The question addressed here is what share of N replaced by As gives BN (zinc blende) a Young's modulus of 868 GPa, allowing a deviation of 30 GPa. It is answered by calculations with PBEsol in VASP. Only the following settings can be computed: 0, 25, 50, 75 and 100 %.

At 25 %, the initial calculation yields 549 GPa.
The value is too low. To establish which way to move, a further run is made at 0 %, with the result 873 GPa.
This agrees with the target of 868 GPa within the tolerance, and the search ends after two runs.
Between the runs, interpolation gives about 0.4 % as the setting for precisely 868 GPa.